I ask at which thickness of a film with (101) faces the density of states near the Fermi level of WSi2 (I4/mmm) reaches 0.66 states/eV per atom, within 0.01 states/eV per atom, and answer this with WC calculations in GPAW. Before these calculations, I relaxed the crystal structures with a different method, PBE. Only the settings 6, 9, 12 and 14.9 Å could be computed, so the answer has to be chosen from among them.

A first calculation at 14.9 Å results in 0.38 states/eV per atom. My first result, obtained at one limit of the settings, was below the target. With only one direction left to explore, I ran 12 Å next and obtained 0.44 states/eV per atom. The change was in the right direction yet too small. I move further, to 9 Å, and obtain 0.45 states/eV per atom. The last step went in the right direction but not far enough, so I continue to 6 Å. This gives 0.66 states/eV per atom. This is close enough to 0.66 states/eV per atom to meet the tolerance, and I stopped there.